Task: tune the biaxial strain in the (0001) plane until Sc2AlInN4 (R3m) has a density of 5.470 g/cm³, within 0.006 g/cm³. All runs are PBEsol in VASP. The available settings are limited to 0, +0.5, +1 and +1.5 %, and the answer must be sought among these.

Run 1 at 0 % gives 5.515 g/cm³.
With the value too high and knowing that stretching a crystal usually lowers its density, we step over to +0.5 %. That run gives 5.473 g/cm³.
That is within the tolerance, so the search stops here after two runs.